### Finding a crystal with a set maximum gap near the Fermi level among silver-doped crystals

We searched 10 silver-doped crystals for one with a maximum gap near the Fermi level of 0.824 eV (within 0.100 eV). Candidates were calculated one after another with PBE in GPAW.

From earlier calculations we had the following values of distance to the site's neighbours for the candidates.

| candidate | crystal structure | defect | mean distance to neighbours (Å) |
|---|---|---|---|
| Na5AuSO2 | P4/mmm | Ag-doped, cell of 36 atoms | 2.029 |
| Si3GeO8 | C2/m | Ag-doped, cell of 36 atoms | 2.018 |
| Mg3ZnO4 | Pm-3m | Ag-doped, cell of 32 atoms | 2.278 |
| ZnCdTe2 | R3m | Ag-doped, cell of 28 atoms | 2.798 |
| KMgAs | Pmmn | Ag-doped, −3% biaxial strain in the (100) plane, cell of 24 atoms | 2.782 |
| Na2LiAlH6 | Fm-3m | Ag-doped, cell of 40 atoms | 1.967 |
| CaF2 | fluorite | Ag-doped, cell of 24 atoms | 2.410 |
| LiBC | P6_3/mmc | Ag-doped, cell of 54 atoms | 2.483 |
| Cs4PdPtC4 | P-3m1 | Ag-doped, cell of 40 atoms | 2.030 |
| SiO2 | P3_221 | Ag-doped, cell of 27 atoms | 2.002 |

Earlier results for silver-doped crystals showed that those with a larger distance to the site's neighbours mostly have a smaller maximum gap near the Fermi level. This guided the choice of candidates.

We started with Ag-doped Mg3ZnO4, which gave 1.357 eV.

The value was above the target. We moved to a larger distance to the site's neighbours and took Ag-doped CaF2 (2.410 Å), which gave 4.814 eV.

This went the wrong way for Ag-doped CaF2, contrary to the rule of thumb. Clearly the distance to the site's neighbours did not account for everything, and the search continued. Since the result was too high, we chose Ag-doped ZnCdTe2, with a larger distance to the site's neighbours (2.798 Å). Its result was 0.733 eV.

So this was the crystal in question, found after three runs.